This section asks one question. What share of S replaced by P gives PtS (P4_2/mmc) a lattice parameter c of 6.133 Å, within 0.007 Å? Runs with r2SCAN in VASP settle it. The calculations can be done at 0, 6.25, 12.5 and 25 % only.

A first run at 6.25 % gives 6.147 Å.

This value is too high. With only one run, the direction is open. A second run at 0 % gives 6.111 Å.

No setting meets the target of 6.133 Å. It falls between the results for 0 % and 6.25 %, which are neighbours. Both miss the tolerance. 6.25 % comes closest, at 6.147 Å. Linear interpolation places the target near 3.8 %.